At which share of Si replaced by Ge does NiPtSi2 (P4mm) have a volume per atom of 14.250 Å³, within 0.070 Å³? The calculations below, done with PBEsol in VASP, answer this. The available settings for runs are 0, 25, 50, 75 and 100 %, and no others.

The first setting is 50 %. The result is 13.644 Å³. The value is too low. With only one run the direction is unknown, so I tried 25 %, which gives 13.292 Å³. The linear estimate from the last two runs is about 93 %. The closest setting available is 100 %, giving 14.388 Å³. The results at 50 % and 100 % bracket the target. At 75 %, between them, the value is 14.019 Å³. No setting reaches the target of 14.250 Å³ within the tolerance. The target lies between the results for 75 % and 100 %, which are neighbouring settings, but neither result is close enough. The closest is 100 %, at 14.388 Å³. A straight line between the two results reaches 14.250 Å³ at about 91 %.